This section searches 12 crystals that contain antimony for a maximum zone-centre phonon frequency without LO shift of 408.7 cm⁻¹ ± 9.0 cm⁻¹. Calculations use PET-MAD-S 1.6 in UPET 0.3.1, one candidate at a time.

Known values of mean atomic mass for all candidates:

```
candidate          mean atomic mass (u)
Ga5SbAs4 (Cm)                      77.0
CaZn2SbP (Pmmm)                    64.7
Al4SbAs2P (Pmm2)                   51.3
AlInSbAs (Pmm2)                    84.6
Na4NbSbAs4 (I222)                  60.6
CaBe2Sb2 (P-3m1)                   60.3
GaIr2Sb (P-6m2)                   144.0
Ga8Sb2As3P3 (Pm)                   69.9
In3Sb2As (I-4m2)                  110.5
Ca2Y2Sb2C (P-6m2)                  73.4
Pb2SbBr (P4/mmm)                  154.0
AlSb (wurtzite)                    74.4
```

Trend used for selection, valid for crystals that contain antimony: a higher mean atomic mass usually goes with a lower maximum zone-centre phonon frequency without LO shift, according to earlier results.

First calculated: Ga8Sb2As3P3, with a maximum zone-centre phonon frequency without LO shift of 360.4 cm⁻¹.

Too low. Next candidate with a lower mean atomic mass: Al4SbAs2P (51.3 u), result 407.9 cm⁻¹.

This crystal fits the search, which ends after two runs.